### Locating a crystal with a set elastic constant C12 among crystals of space group P6_3mc

Among 8 crystals of space group P6_3mc, an elastic constant C12 of 34.2 GPa, within 3.0 GPa, is sought. Each candidate is calculated in turn with SevenNet-l3i5 in SevenNet. Earlier calculations provide the mean nearest-neighbour distance listed below for each candidate.

| candidate | mean nearest-neighbour distance (Å) |
|---|---|
| Ga2InP3 | 2.423 |
| Ga2InAs3 | 2.535 |
| ZrSiC2 | 1.994 |
| Ga2InN3 | 1.993 |
| Mg2Hf3O8 | 2.063 |
| Mg3Te2Se | 2.704 |
| TiSiC2 | 1.922 |
| ScCdGe | 2.770 |

Among crystals of space group P6_3mc, those with a larger mean nearest-neighbour distance have mostly had a lower elastic constant C12 in earlier results, and the search uses this.

Starting with Ga2InP3 gives an elastic constant C12 of 37.6 GPa.

This is too high, so the next candidate has a larger mean nearest-neighbour distance: Ga2InAs3, with 2.535 Å. It gives 34.0 GPa.

This meets the target within the tolerance, so the search ends here with this crystal.